Tuning the pressure of BAs (zinc blende) through the uniaxial strain along z

This search looks for the uniaxial strain along z that gives BAs (zinc blende) a pressure of 1.32 GPa, within 0.30 GPa. Each run is a calculation with PBE in the unnamed code. The calculations could be run only at -3, -2.5, -1.5, -1, -0.5, +0.5, +1, +2, +2.5 and +3 %.

A first run at +2 % returns −2.50 GPa. The value stands too low at this point. Because stretching a crystal lowers the pressure in it, the right move is clear. The search goes to +0.5 %. There it finds −0.65 GPa.

A linear estimate from the last two runs puts the target near −1.10 %. We run at −1 %, the nearest setting. The result is 1.35 GPa. That is within the tolerance, so the search ends here.

Here are all the runs, in the order they were carried out.

| strain (%) | pressure (GPa) |
|---|---|
| 2 | −2.50 |
| 0.5 | −0.65 |
| −1 | 1.35 |